We want the biaxial strain in the (0001) plane that brings the density of AlCuO2 (R-3m) to 5.17 g/cm³, allowing 0.01 g/cm³ either way. Calculations with PBEsol in VASP settle this. The settings we can compute are limited to -0.5, 0, +0.5 and +1 %.

The first run, at 0 %, gives 5.12 g/cm³. So far the result is too low. We know that stretching a crystal usually lowers its density, and that points the search toward -0.5 %. The run with -0.5 % gave 5.17 g/cm³. That falls within the tolerance, which finishes the search after two runs.